**Which of the films that contain nickel meets the density of states near the Fermi level requirement**

This memo describes a search among 13 films that contain nickel for a crystal whose density of states near the Fermi level is 0.80 states/eV per atom, within 0.03 states/eV per atom. Each candidate is calculated in turn with PBE in the unnamed plane-wave code. For each candidate, the mean nearest-neighbour distance has been calculated before. These values are collected in the table below.

```
candidate             crystal structure                     film  mean nearest-neighbour distance (Å)
NiPtRu2(010)                       C2/m                    4.0 Å                               2.4967
Al2Fe3Ni5(101)                        –  10 Å, Al at the surface                               2.4929
Al6CoNi3Ru2(010)                   Cmmm                    6.2 Å                               2.4827
TiNiGe2(100)                     Pmn2_1                    9.8 Å                               2.4816
Al2CoNi(110)                     P4/mmm                    8.2 Å                               2.4387
LaNi2SiSn(100)                     I4mm                    6.4 Å                               2.4410
TiAl2Ni(100)                     I4/mmm                    6.5 Å                               2.5827
Ni2SiGe(010)                     P2_1/m                    5.1 Å                               2.2788
Fe2CoNi(010)                         Cm                    7.5 Å                               2.4025
Fe3Ni5Ru2(101)                        –  10 Å, Ru at the surface                               2.5087
NiSi(001)                          Pnma                   11.2 Å                               2.2839
Ni5Pd5Pt2Si5Ge3(100)                  –   8 Å, Pt at the surface                               2.3392
NiPdSi(10-10)                     P-62m                   10.7 Å                               2.3522
```

The selection is guided by a trend seen in earlier results for films that contain nickel: a larger mean nearest-neighbour distance mostly comes with a higher density of states near the Fermi level.

The first candidate is NiSi(001), and its density of states near the Fermi level comes out at 0.40 states/eV per atom. This is too low, so the next candidate has a larger mean nearest-neighbour distance: Ni5Pd5Pt2Si5Ge3(100), whose mean nearest-neighbour distance is 2.3392 Å. It gives 0.53 states/eV per atom. From the last two results, a straight line reaches the target at a mean nearest-neighbour distance of roughly 2.4541 Å. The remaining candidate closest to this is LaNi2SiSn(100), at 2.4410 Å, and it gives 0.82 states/eV per atom. That value is close enough to 0.80 states/eV per atom, so this crystal is the one sought, found after three runs.